This search looked for a mean nearest-neighbour distance of 2.06 Å, within 0.03 Å, among 11 crystals with the rutile structure. The mean nearest-neighbour distance was computed candidate by candidate with rev-vdW-DF2 in VASP.

The mean atomic mass of each candidate was already known and is listed below.

```
candidate  mean atomic mass (u)
CuO2                       31.8
GeO2                       34.9
WO2                        71.9
SiS2                       30.7
MnBr2                      71.6
SiSe2                      62.0
SiO2                       20.0
TeBr2                      95.8
SI2                        95.3
TeCl2                      66.2
SnO2                       50.2
```

The search drew on earlier results for crystals with the rutile structure, in which a higher mean atomic mass mostly coincided with a larger mean nearest-neighbour distance.

Candidate 1, CuO2, gave a mean nearest-neighbour distance of 1.91 Å.

The result lay below the target. The next candidate, SnO2, had a higher mean atomic mass (50.2 u) and gave 2.08 Å.

The match was found here, after two runs.